My aim is a crystal among 14 crystals with the rock-salt structure with a volume per atom of 17.22 Å³, give or take 0.90 Å³. I run SevenNet-0+D3(BJ) calculations in SevenNet for one candidate after another. The mean atomic mass of each candidate is already known and is listed below.

| candidate | mean atomic mass (u) |
|---|---|
| RbF | 52.23 |
| NaCl | 29.22 |
| AlN | 20.49 |
| CsH | 66.96 |
| LiF | 12.97 |
| NaI | 74.95 |
| LiBr | 43.42 |
| CsF | 75.95 |
| GaN | 41.87 |
| LiCl | 21.20 |
| KCl | 37.27 |
| MgO | 20.15 |
| CsBr | 106.41 |
| CdS | 72.23 |

Among crystals with the rock-salt structure, earlier results show that a higher mean atomic mass mostly goes with a larger volume per atom. I let this guide which candidate to try.

First I calculated NaI, and the volume per atom is 31.66 Å³. Since the result is too high, I moved to GaN, whose mean atomic mass is lower at 41.87 u. The result is 9.59 Å³. A straight line through the last two results puts the target at a mean atomic mass of about 53.31 u. Of the remaining candidates, RbF comes nearest (52.23 u), and it gives 22.67 Å³. From a linear estimate over the last two runs, the mean atomic mass should be about 47.91 u. The closest remaining candidate is LiBr at 43.42 u, which gives 19.29 Å³. At this stage I have no further candidate to try. According to my results and the rule behind the search, the mean atomic mass of the wanted crystal should be between 41.87 u and 43.42 u, and none of the untried crystals lies there. The closest I reached was 19.29 Å³, for LiBr.